I want to find the biaxial strain in the (001) plane at which KAlTe2 (I4/mcm) has a density of 4.13 g/cm³, within 0.01 g/cm³. For this I use PBEsol in VASP. For this question I work with the settings -2, -1, 0, +1 and +2 % only, because those are the ones at which a run can be done.

To start, I take -1 % and get 4.35 g/cm³. Since the value is too high and stretching a crystal usually lowers its density, I shift to +1 %. The result there is 4.20 g/cm³.

A straight line through the last two runs reaches the target at about +1.9 %. The nearest setting available is +2 %, which gives 4.13 g/cm³. That meets the target 4.13 g/cm³ within the tolerance, and I stop.